This search looks among 12 crystals that contain sulfur for a band gap of 2.2 eV, within 0.1 eV, calculating one candidate at a time with TASK in GPAW. Relaxation of the structures had been done with PBEsol in advance.

The mean atomic mass of each candidate is already known and is listed below.

```
candidate  structure  mean atomic mass (u)
BaS2            C2/c                  67.2
LiNbS2      P6_3/mmc                  41.0
CdSnSeS          R3m                  85.5
FeSeS       P2_12_12                  55.6
Zn2SeS         F-43m                  60.4
KLaS2           R-3m                  60.5
SO3             R-3c                  20.0
Te8S              C2                 117.0
Sn3Se2S        P-3m1                  91.0
MnS           Cmc2_1                  43.5
Cd4TeSe2S       P3m1                  95.9
MgZn2S3         P3m1                  41.9
```

The choice is guided by earlier results for crystals that contain sulfur: those with a higher mean atomic mass mostly have a smaller band gap.

1. Starting with MnS, the band gap comes out as 3.0 eV.
2. Zn2SeS follows, as its mean atomic mass of 60.4 u is higher and the last result was too high. The result is 3.2 eV.
3. The result for Zn2SeS moved away from the target, against the rule of thumb, so mean atomic mass is not all that counts. The search goes on. Since the result is too high, CdSnSeS is chosen for its higher mean atomic mass (85.5 u). It gives 0.5 eV.
4. The last two results, joined by a straight line, suggest a mean atomic mass near 69.7 u. Next is BaS2 (67.2 u), the closest remaining, with 2.2 eV.

The search is complete, since this crystal's result is within the tolerance.